## Searching among crystals that contain cadmium for a prescribed band gap

This section follows a search among 10 crystals that contain cadmium for a band gap of 1.442 eV, within 0.060 eV, in which the candidates are calculated one at a time with RPBE in VASP. Before these calculations were made, the structures had been relaxed with a different method, PBEsol. The mean atomic mass is already known for every candidate and is listed in the table below.

```json
[
  {"candidate": "CdPtRhBi", "structure": "F-43m", "mean atomic mass (u)": 155},
  {"candidate": "Ca3La3CdPb", "structure": "R-3m", "mean atomic mass (u)": 107},
  {"candidate": "Cd2TeSe", "structure": "P-4m2", "mean atomic mass (u)": 108},
  {"candidate": "Zn2CdHgTe2Se2", "structure": "Pm", "mean atomic mass (u)": 107},
  {"candidate": "CdCu3", "structure": "Pmmm", "mean atomic mass (u)": 76},
  {"candidate": "Ca3Li3CdPb", "structure": "R-3m", "mean atomic mass (u)": 58},
  {"candidate": "MgZn2CdGe2O8", "structure": "Imm2", "mean atomic mass (u)": 39},
  {"candidate": "ZrInCdNi2", "structure": "Cmmm", "mean atomic mass (u)": 87},
  {"candidate": "CaZnCdO3", "structure": "P3m1", "mean atomic mass (u)": 44},
  {"candidate": "ZnCdSn2O6", "structure": "R3", "mean atomic mass (u)": 51}
]
```

Earlier results for crystals that contain cadmium show that those with a higher mean atomic mass mostly have a smaller band gap. This guides the choice among the candidates. For the first candidate, CdCu3, the band gap is found to be 0.000 eV. Since the result falls short of the target, we turn to a lower mean atomic mass and take MgZn2CdGe2O8, with 39 u, which gives 1.415 eV. With this value inside the tolerance, the crystal in question has been found.